Here, PBEsol calculations in VASP 6.6.1 locate the pressure that gives LiNbO3 (R3c) an elastic constant C33 of 292.59 GPa to within 3.00 GPa. Runs are possible at 0, 4, 8 and 16 GPa only.

Starting at 0 GPa, the calculation gives 237.23 GPa. The opening run takes the outermost setting and falls short of the target. No setting lies further out, so the next candidate is 8 GPa. It gives 272.28 GPa. A straight line through the last two runs reaches the target at about 12.6 GPa. The nearest available setting is 16 GPa, and it gives 293.40 GPa. This lies within the tolerance, so the search stops here.